Which thickness of a film with (001) faces brings the mean nearest-neighbour distance of Nb (bcc) to 2.7165 Å, give or take 0.0040 Å? The answer comes from PBEsol calculations in GPAW 26.7.0. No values are stored for settings other than 4.9, 9.8, 14.7 and 19.6 Å.

At 9.8 Å, the starting run gives 2.7578 Å. One run cannot show the direction, and this one came out too high. The next run, at 14.7 Å, gives 2.7774 Å. The wrong way, then. A run on the opposite side, at 4.9 Å, gives 2.7147 Å. Since this lies within the tolerance of the target, no further runs are needed.